Using HSE06 in the unnamed plane-wave code, runs on AgGaS2 (I-42d) are made at several values of strain along [001] under uniaxial stress until the transverse strain comes to 0.425 %, within 0.060 %. Only the settings -1.5, -0.75, +0.75 and +1.5 % were available for the calculations.

The series began at −1.5 %, with a result of 0.584 %.
Since the value so far is too high and a crystal that is stretched in one direction usually shrinks across it, the search continued with −0.75 %. This run gave 0.288 %.
No available setting gives a result within the tolerance. The two settings on either side of the target of 0.425 % are −1.5 % and −0.75 %, and the closer of them is −0.75 %, which gave 0.288 %. Linear interpolation between their results indicates a setting of about −1.10 %.